Search over pressure for a chosen volume per atom in ZrTiO4 (P2_1/m)

The question is which pressure gives ZrTiO4 (P2_1/m) a volume per atom of 10.909 Å³, within 0.030 Å³. It is answered by calculations with PBE, carried out in GPAW 26.7.0. Calculations are available only at the following settings: 0, 2.5, 5 and 10 GPa.

At 0 GPa, the first run yields 11.109 Å³. As the result to date is too high, and because pressure lowers the volume per atom, the search moves to 2.5 GPa. This gives 10.900 Å³. This value is acceptable, being within the tolerance, and the search concludes with two runs in all. Interpolated between the runs, the setting for exactly 10.909 Å³ is about 2.39 GPa.